## Control of volume per atom in BaNi2SbAs (I4mm) by strain along [001] under uniaxial stress

We determine the strain along [001] under uniaxial stress at which the volume per atom of BaNi2SbAs (I4mm) reaches 22.213 Å³ to within 0.020 Å³, using MACE-MPA-0 calculations in MACE. The search is restricted to the discrete settings 0, +1.5, +3 and +4.5 %.

The search begins at 0 %, where the value is 21.993 Å³. The result to date is too low. It is established that stretching a crystal usually gives it more volume, so the search continues with +1.5 %, for which a value of 22.105 Å³ is obtained. From a linear estimate through the last two points, the target should lie at roughly +2.9 %. At +3 %, the closest available setting, we obtain 22.213 Å³. This value meets the target within the tolerance, and no further calculations are required.

All calculations are summarised in the following table, in chronological order.

```
strain (%)  volume per atom (Å³)
0                         21.993
1.5                       22.105
3                         22.213
```